Finding a crystal with a chosen mean nearest-neighbour distance among crystals of three elements

The task is to find, among 11 crystals of three elements, one whose mean nearest-neighbour distance is 2.0181 Å to within 0.0300 Å. Each candidate is calculated in turn with PBE+D3 in SIESTA 5.4.2.

The mean atomic mass of all candidates is known beforehand and is given in the table.

| candidate | structure | mean atomic mass (u) |
|---|---|---|
| In4As3P | P-43m | 89 |
| Mg3Zn4O7 | R3m | 32 |
| SrSnO3 | R-3 | 51 |
| CaCu2O2 | I4_1/amd | 40 |
| ZnCdO2 | R3m | 52 |
| GaBiO3 | R-3c | 65 |
| AlGa4Sb5 | I-4 | 91 |
| Ga2AsP | P-4m2 | 61 |
| BaAg2S2 | P-3m1 | 83 |
| KMgH3 | cubic perovskite | 13 |
| LiZnN | half-Heusler | 29 |

Earlier results for crystals of three elements suggest a trend: a higher mean atomic mass usually comes with a larger mean nearest-neighbour distance. The choice of candidates follows this trend.

The first candidate is AlGa4Sb5, and its mean nearest-neighbour distance comes out as 2.6842 Å. To bring the result down, we pick a crystal with a lower mean atomic mass, namely Mg3Zn4O7 at 32 u. The calculation gives 1.9901 Å. So this crystal fits the target within the tolerance, and we stop here.